# Finding the biaxial strain in the (11-20) plane that gives Sn2SeS3 (P3m1) a target in-plane stress

We want to find the biaxial strain in the (11-20) plane at which Sn2SeS3 (P3m1) has an in-plane stress of 1.1 GPa, give or take 0.2 GPa. The runs use PBE+D3(BJ) in GPAW. The settings available for a run are -3, -1.5, +1.5 and +3 %, and nothing in between.

We start at −1.5 % and get −1.3 GPa. We know that more stretching needs more tensile stress. With the current value too low, the workflow steps to +1.5 % and obtains 1.1 GPa. So +1.5 % is the setting we were looking for, with a value of 1.1 GPa, found in two runs.